The aim is to find, among 13 crystals of four elements, a crystal whose shear modulus is 72 GPa to within 5 GPa. The shear modulus was computed with PET-OMat-S in UPET, one candidate at a time. Earlier calculations give the volume per atom of every candidate. These values are collected in the table below.

| candidate | structure | volume per atom (Å³) |
|---|---|---|
| AlIn4As3P2 | R3m | 27.080 |
| Ti3WCN | Imm2 | 12.828 |
| Zn2Hg3Se2S3 | Cm | 25.404 |
| Ti2V2PdSi3 | Pm | 14.699 |
| SrCaZn4P4 | C2/m | 20.201 |
| ZnSn5Se5S | Pm | 29.475 |
| LiAlCo4Se8 | F-43m | 19.006 |
| GaCuTeS | Pm | 27.028 |
| SrTiNi2Sb2 | R3m | 21.588 |
| HfV2IrO8 | C2/m | 11.109 |
| Zr2Hf3CrN6 | P2/m | 11.380 |
| NbCo4Ir2W | Amm2 | 13.018 |
| ZrHf2CrC4 | C2/m | 11.733 |

In earlier results for crystals of four elements, the volume per atom and the shear modulus mostly move in opposite directions, so that a larger volume per atom goes with a lower shear modulus. We use this to pick candidates. A first calculation for GaCuTeS gives 7 GPa. Since the result is too low, we moved to a smaller volume per atom and calculated LiAlCo4Se8 (19.006 Å³), obtaining 26 GPa. Too low a value calls for a smaller volume per atom. The next candidate is Ti3WCN, at 12.828 Å³, and it gives 72 GPa. This crystal is the one we were looking for, and the search ends here.